Which of 10 crystals of three elements has a volume per atom of 14.6 Å³, within 0.7 Å³? We calculate the volume per atom with PBE in VASP, one candidate at a time.

The following list shows the mean atomic mass, known for all candidates.

```
candidate	structure	mean atomic mass (u)
Mg2Si3N3	P-3m1	21.9
TaAu3P	P6_3/mmc	160.6
In2Te2O	Cmc2_1	100.2
Al3InSb4	Pm	85.4
NaTbC	P-6m2	64.6
Y2HfF	Cmmm	93.8
Zr3WSi	Pm-3m	97.1
Ga3As2N	P-3m1	62.2
MgHf2O	P4/mmm	99.3
AlGa3Sb4	C2	90.4
```

Earlier results on crystals of three elements guide the selection. Where the mean atomic mass is higher, the volume per atom is mostly larger as well.

We start with Y2HfF. Its volume per atom comes out as 22.7 Å³.

The value is too high. Next comes Ga3As2N, with a lower mean atomic mass of 62.2 u, and it gives 16.2 Å³.

The result exceeds the target. We move to a lower mean atomic mass and pick Mg2Si3N3 (21.9 u), which gives 13.3 Å³.

No candidate is left to try in the range that matters. The rule guiding the search, together with the results so far, puts the mean atomic mass of the wanted crystal between 21.9 u and 62.2 u. The closest value so far is 13.3 Å³, for Mg2Si3N3. The search ends here.